Calculations with PET-OMAD-S in UPET are used to determine the share of Mg replaced by Zn at which the mean nearest-neighbour distance of MgF2 (rutile) equals 2.009 Å, within a tolerance of 0.002 Å. Each run must use one of the following settings: 0, 25, 50, 75 and 100 %.

The run at 100 % serves as a starting point and gives 2.027 Å.

An initial value above the target, obtained at the limit of the range, left settings on only one side to try. Next was 75 %: 2.010 Å.

This result lies within the tolerance of the target, and the search ends here.